# Target bulk modulus in crystals that contain calcium

The target is a bulk modulus of 109.3 GPa, within 5.0 GPa. The candidates are 12 crystals that contain calcium. They are calculated one after the other with MACE-MPA-0 in MACE. Earlier calculations give the mean nearest-neighbour distance for each candidate. The values are listed below.

<table>
<tr><th>candidate</th><th>mean nearest-neighbour distance (Å)</th></tr>
<tr><td>SrCaZr2Nb4O16 (C2)</td><td>1.98</td></tr>
<tr><td>Ca12Si3SnO4 (Im-3m)</td><td>2.59</td></tr>
<tr><td>CaSnO3 (R-3)</td><td>2.13</td></tr>
<tr><td>CaZn5O6 (Cm)</td><td>2.02</td></tr>
<tr><td>CaZrAl2O6 (P4/mmm)</td><td>1.98</td></tr>
<tr><td>CaIn2SbP (P6_3mc)</td><td>2.82</td></tr>
<tr><td>CaZnO2 (Cmmm)</td><td>2.07</td></tr>
<tr><td>CaMgZnN2 (P2/c)</td><td>2.18</td></tr>
<tr><td>CaC2 (I4/mmm)</td><td>1.70</td></tr>
<tr><td>CaZnO2 (Cm)</td><td>2.05</td></tr>
<tr><td>Ca2ZrTiO6 (P4/mmm)</td><td>2.14</td></tr>
<tr><td>CaMgSe2 (C2/m)</td><td>2.70</td></tr>
</table>

Earlier results for crystals that contain calcium show that a larger mean nearest-neighbour distance mostly goes with a lower bulk modulus. This guides the choice among these candidates. Ca12Si3SnO4 is calculated first and gives 55.4 GPa. Below target. We move to a smaller mean nearest-neighbour distance and calculate Ca2ZrTiO6, at 2.14 Å. This gives 169.0 GPa. Above target. We move to a larger mean nearest-neighbour distance and calculate CaMgZnN2, at 2.18 Å. This gives 111.1 GPa. This crystal meets the target. No further candidates are needed.